### Selecting crystals that contain tantalum by bulk modulus

The bulk modulus of 14 crystals that contain tantalum is calculated one by one with PET-OMat-S in UPET until one comes to 146.41 GPa within 7.00 GPa. Earlier calculations give the volume per atom of each candidate, listed below.

| candidate | structure | volume per atom (Å³) |
|---|---|---|
| TaSiC2 | R3m | 12.41 |
| TaCoRhRu | Pmmm | 13.91 |
| Ta2Nb3P5 | P-6m2 | 16.10 |
| TaAlCu2 | P4mm | 14.18 |
| TaNiSi4 | R-3m | 14.97 |
| TaIr3 | Cu3Au type | 15.11 |
| Ta2Nb2CN2 | Pmm2 | 12.27 |
| ZrTa2N3 | P-6 | 12.09 |
| TaNbBi2 | Imm2 | 23.35 |
| Ta2NbCN2 | Amm2 | 11.77 |
| TaAs | rock salt | 18.32 |
| TaFeO4 | P2_1/c | 11.52 |
| TaNbC2 | P4/mmm | 11.33 |
| TaNbGa6 | Cmmm | 16.06 |

The candidates are crystals that contain tantalum. Earlier results for crystals that contain tantalum indicate that a larger volume per atom mostly comes with a lower bulk modulus, and this guides which candidate is tried.

The search begins with Ta2NbCN2, whose bulk modulus comes out at 291.55 GPa. The result exceeds the target. Next is Ta2Nb3P5, whose volume per atom is larger at 16.10 Å³, and it gives 190.62 GPa. By linear estimate from the last two results, the target lies near a volume per atom of 18.00 Å³. The closest remaining candidate, TaAs at 18.32 Å³, gives 153.20 GPa. The search stops here, since this crystal meets the target. Total: three runs.